Here we search among 11 crystals that contain zinc for one with a transverse speed of sound of 1.639 km/s, within 0.030 km/s. Each candidate is calculated in turn with Stillinger-Weber in LAMMPS 22 Jul 2025. Before starting, we gather the volumes per atom of the candidates from earlier calculations, as shown in the table below.

| candidate | structure | volume per atom (Å³) |
|---|---|---|
| Zn3CdHg2Te3Se3 | P31m | 27.741 |
| Zn3CdTe2SeS | Amm2 | 26.082 |
| ZnCdHgTe3 | Cc | 31.904 |
| ZnHg3TeSe2S | Amm2 | 27.045 |
| ZnCdTe2 | P3m1 | 31.018 |
| Zn7Hg2Te6S3 | Cm | 26.498 |
| ZnCd2Hg3Te6 | P1 | 32.844 |
| Zn3HgTe2Se2 | Pm | 26.646 |
| ZnCdTe2 | Pmc2_1 | 31.064 |
| Zn2CdHgS4 | Cm | 22.240 |
| Zn4Cd6Te3SeS6 | P1 | 25.430 |

Earlier results for crystals that contain zinc show that those with a larger volume per atom mostly have a lower transverse speed of sound, and we use this to guide the choice.

Our first choice is Zn3HgTe2Se2. Its transverse speed of sound is 2.026 km/s. Too high, so we move to a larger volume per atom and try ZnCdTe2 (Pmc2_1) (31.064 Å³). Its result is 1.861 km/s. The result is above the target, so we pick a crystal with a larger volume per atom. ZnCd2Hg3Te6, at 32.844 Å³, gives 1.568 km/s. Drawing a straight line through the last two points, we expect the target at a volume per atom of roughly 32.413 Å³. ZnCdHgTe3, with 31.904 Å³, is nearest among those left. Its result is 1.643 km/s. The value agrees with the target within the tolerance, and the search is complete after four runs.